## Finding a crystal with a given band gap among crystals of space group P-1 that contain oxygen

The candidates are 9 crystals of space group P-1 that contain oxygen. The goal is a band gap of 0.99 eV, within 0.08 eV. We calculate the band gap of one candidate after another, with r2SCAN+D3(BJ)-ATM in the unnamed plane-wave code. The formation energy of every candidate is known from earlier calculations. Here they are.

```
candidate  formation energy (eV/atom)
NbAsO4                        -2.2034
H5C9SClO                      -0.1656
H5SeC9ClO                     -0.1317
H2C6S2I2O                      0.0210
H16C11O2                      -0.1981
V2O5                          -2.4347
NbAlO4                        -2.9931
TeH5C9ClO                     -0.1027
ZnSn3O4                       -1.3408
```

Earlier results for crystals of space group P-1 that contain oxygen show that a higher formation energy mostly goes with a smaller band gap. We use this to choose.

1. First candidate: H16C11O2. Result: 3.10 eV.
2. That is too high. So a crystal with a higher formation energy is next: H2C6S2I2O, with 0.0210 eV/atom. It gives 0.00 eV.
3. The last two results give a straight line. The target lies at a formation energy of about -0.0490 eV/atom. Of the candidates left, TeH5C9ClO is closest (-0.1027 eV/atom). It gives 1.03 eV.

TeH5C9ClO meets the target with 1.03 eV.